SrNbO3 (cubic perovskite): maximum zone-centre phonon frequency without LO shift against strain along [110] under uniaxial stress

Aim: find the strain along [110] under uniaxial stress at which SrNbO3 (cubic perovskite) has a maximum zone-centre phonon frequency without LO shift of 580.63 cm⁻¹, within 0.90 cm⁻¹, using PBE in Quantum ESPRESSO. We can run at -1.5, -1, -0.5 and 0 % only.

Starting at −1 % gives 592.97 cm⁻¹. This is above the target. With a single run the direction is unclear, so 0 % is tried next: 580.88 cm⁻¹. This is within tolerance of the target, so the search ends.